Among 12 crystals that contain strontium, one with a volume per atom of 18.4 Å³ to within 0.2 Å³ is sought. Each candidate in turn is calculated with rigid-ion Morse in LAMMPS.

The following table gives the known mean atomic mass of every candidate.

| candidate | structure | mean atomic mass (u) |
|---|---|---|
| BaSr2MgGe2O8 | P-3m1 | 43.58 |
| SrAl4O7 | C2/c | 25.63 |
| BaSr2Ti3O9 | Cmmm | 40.01 |
| BaSrO2 | P-3m1 | 64.24 |
| Sr2TiSnO6 | P4/mbm | 43.78 |
| SrCaZr2O6 | I-42m | 40.61 |
| Sr3MgO4 | P4/mmm | 43.90 |
| Sr6GeO8 | Fm-3m | 48.42 |
| SrCaZr2O6 | Cmmm | 40.61 |
| Ba2SrSn3O9 | Cmmm | 57.49 |
| SrTiO3 | R-3 | 36.70 |
| BaSr3Sn4O12 | Pmm2 | 53.35 |

Previous results for crystals that contain strontium show mean atomic mass and volume per atom rising mostly together, those with a higher mean atomic mass having a larger volume per atom. This guides the selection. The search starts with SrTiO3, which gives 13.7 Å³. The value falls short of the target, so the search moves to a higher mean atomic mass, taking Ba2SrSn3O9 (57.49 u). Its result is 13.8 Å³. Too low a result calls for a higher mean atomic mass. The choice falls on BaSrO2, whose mean atomic mass is 64.24 u, and it gives 18.9 Å³. Across three runs, the search narrowed the mean atomic mass of the wanted crystal to the interval from 57.49 u to 64.24 u, as the results and the guiding rule require. The candidate list holds no untried crystal in that interval, and the search ends without a result. The closest value obtained was that of BaSrO2, 18.9 Å³.